# Which biaxial strain in the (0001) plane gives MoSe2 (P6_3/mmc) the band gap I want

At which biaxial strain in the (0001) plane does the band gap of MoSe2 (P6_3/mmc) reach 0.73 eV, within 0.01 eV? I answered this with PBEsol calculations in Quantum ESPRESSO 7.5. All structures come from an earlier relaxation with PBE+D3(BJ). Runs are possible at -3, -2, -1 and 0 % and at no other settings.

The first run, at 0 %, gives 0.70 eV. The next run uses -1 % and gives 0.72 eV. I chose it because the first run, made at the extreme setting, gave a result that was too low, so only settings on one side were left. This lies within the tolerance, which ends the search after two runs.